Which crystal should we pick? The candidates are 11 films with (10-10) faces. The goal is an ionisation energy of 5.789 eV, within 0.070 eV. We compute the ionisation energy of each candidate separately, with HSE06@PBE in GPAW. Before these calculations, each structure was relaxed with r2SCAN.

Earlier calculations give the band gap of each candidate. They are listed below.

| candidate | crystal structure | film | band gap (eV) |
|---|---|---|---|
| MgO(10-10) | wurtzite | 8.6 Å | 4.5 |
| MgCd5SeS5(10-10) | P31m | 18.6 Å | 2.5 |
| AlP(10-10) | wurtzite | 6.7 Å | 2.7 |
| Ga6SbAs5(10-10) | P31m | 6.1 Å | 1.3 |
| Mg3Se2S(10-10) | P-3m1 | 9.8 Å | 1.6 |
| CdPbSeS(10-10) | P6_3mc | 10.7 Å | 2.1 |
| AlGaInAs3(10-10) | P6_3mc | 10.6 Å | 1.5 |
| ZnTe(10-10) | P6_3mc | 11.1 Å | 2.1 |
| Cs3BrCl2(10-10) | P-3m1 | 8.6 Å | 4.6 |
| Mg2SnS3(10-10) | P-3m1 | 9.8 Å | 1.6 |
| CsCdBr3(10-10) | P6_3/mmc | 19.8 Å | 4.1 |

In earlier results for films with (10-10) faces, band gap and ionisation energy mostly rise together. So we pick candidates by their band gap. Candidate one is CsCdBr3(10-10), with a result of 6.532 eV. Above the target, so the next candidate should have a smaller band gap. AlP(10-10), at 2.7 eV, gives 6.235 eV. Too high, so the next pick has a smaller band gap. That is CdPbSeS(10-10), at 2.1 eV, and it comes out at 5.747 eV. We have found the crystal we were looking for. The search is over.